We have 12 crystals of space group P4/mmm to choose from. We want one with a mean nearest-neighbour distance of 2.631 Å, give or take 0.060 Å. Each candidate is calculated in turn with PET-MAD-S 1.6 in UPET.

We do not need to calculate the mean atomic mass. It is known for all candidates:

```
candidate  mean atomic mass (u)
In2PN                     68.66
CsZn4AsN2                 62.17
ZrHfH4                    45.62
Rb4Cd2CS2                 71.42
CrReO6                    41.77
SrSnPb2                  155.18
Rb4HCl3                   56.15
Rb2IBr                    94.44
K2PdF4                    37.23
KTlPb2I6                 141.93
TiNbAl5Mo                 46.45
In2CN                     63.91
```

Among crystals of space group P4/mmm, a higher mean atomic mass mostly goes with a larger mean nearest-neighbour distance, according to earlier results. That helps us pick the next candidate.

First candidate: K2PdF4. Its mean nearest-neighbour distance is 2.197 Å. Too low. The next candidate should have a higher mean atomic mass. We choose In2CN, whose mean atomic mass is 63.91 u, and get 2.350 Å. This is too low, so we go to a crystal with a higher mean atomic mass. That is Rb4Cd2CS2, with 71.42 u. Its result is 2.979 Å. The linear estimate from the last two results is a mean atomic mass of about 67.27 u. In2PN, at 68.66 u, is the nearest one left. Its result is 2.538 Å. After four runs, the search stops here without a match. The results so far, read together with the rule that guided the search, put the wanted mean atomic mass between 68.66 u and 71.42 u. None of the untried candidates falls in that range. The closest result was for In2PN, at 2.538 Å.